A crystal with a prescribed band gap from among crystals of four elements

Among 11 crystals of four elements, I looked for one with a band gap of 2.00 eV within 0.10 eV, calculating the band gap with B1WC in VASP for one candidate at a time. The structures used here had been relaxed with r2SCAN in advance. For all candidates the mean atomic mass is available beforehand. I list it in the following table.

```
candidate   structure  mean atomic mass (u)
In6SbAsP4        C222                  84.1
Mg4ZnHgO6       P-3m1                  38.3
LiCSN             R3m                  16.3
In2AgBiSe2      I-4m2                 117.4
YSc3InN5          R3m                  40.9
BeAu2SnS4         I-4                  81.2
Y2ScAg3O6        C2/m                  53.5
BeAg2SnS4         I-4                  59.0
InCuSeS            Pm                  72.3
AlIn3P3N         P3m1                  59.8
CdCu2GeTe4        I-4                 102.8
```

Among crystals of four elements, a higher mean atomic mass has in earlier calculations mostly gone together with a smaller band gap, and I relied on this to choose the next candidate.

1. My first calculation was for InCuSeS, giving 0.81 eV.
2. That is too low. Moving to a lower mean atomic mass, I calculated Y2ScAg3O6, whose mean atomic mass is 53.5 u, and found 3.63 eV.
3. Drawing a straight line through the two most recent points, I expect the target at a mean atomic mass of roughly 64.4 u. I therefore calculated AlIn3P3N, whose mean atomic mass of 59.8 u is the closest left, and obtained 0.15 eV.
4. A linear estimate from the last two results places the target near a mean atomic mass of 56.5 u. The nearest remaining candidate is BeAg2SnS4, with 59.0 u, which gave 2.00 eV.

This crystal is therefore the one I was looking for.